## Finding the strain along [010] under uniaxial stress that gives FeTeSe (Pmn2_1) the wanted mean nearest-neighbour distance

The question was which strain along [010] under uniaxial stress brings the mean nearest-neighbour distance of FeTeSe (Pmn2_1) to 2.4457 Å, give or take 0.0004 Å. I answered it with PET-OMat-S runs in UPET. We can only run it at -1.5, -0.75, 0, +0.75 and +1.5 %.

I began with a run at -1.5 %. It came out at 2.4413 Å. We are too low at this point. It is known that stretching a crystal usually moves its atoms apart. That points to 0 %, which gives 2.4458 Å. This lies within the tolerance of the target. The search took two runs. Between the runs, an interpolation puts exactly 2.4457 Å near -0.033 %.